The aim here is to find, among 10 crystals of two elements, one with a maximum atomic spin moment of 6.69 μB to within 0.09 μB. Each candidate gets its own PBE calculation in the unnamed code, one after the other.

The table below collects the density of states at the Fermi level of each candidate, taken from earlier calculations.

```
candidate         DOS at the Fermi level (states/eV per atom)
GdB6 (Pm-3m)                                            0.235
Ni5Pt (C2/m)                                            1.651
FeMo (CsCl type)                                        0.886
NdB6 (Pm-3m)                                            0.879
FeCo (Cmmm)                                             0.837
MoO2 (P4_2/mnm)                                         0.235
NbMn (Cmmm)                                             1.172
FeCo (CsCl type)                                        0.734
FeB (Cmcm)                                              0.772
MnW (R-3m)                                              1.121
```

For crystals of two elements, past results suggest that a smaller maximum atomic spin moment usually comes with a higher density of states at the Fermi level. We pick candidates with that in mind.

The first candidate is NbMn, and it gives 0.97 μB.

Too low. Going to a lower density of states at the Fermi level, we tried GdB6 (0.235 states/eV per atom) and got 6.75 μB.

With that, we have found the crystal we wanted, and no further candidates need checking.